At what share of P replaced by As does Ga3P2N (Cmc2_1) have a lattice parameter b of 6.238 Å, within 0.008 Å? PBEsol runs in VASP are used to find out. The available settings are 0, 25, 50, 75 and 100 %, and nothing in between can be run.

Starting at 50 % yields 6.316 Å. The value exceeds the target. To find the direction, a second run is made at 0 %. Result: 6.234 Å. That is within the tolerance of the target, so the search ends. For exactly 6.238 Å, interpolation between runs gives about 2.4 %.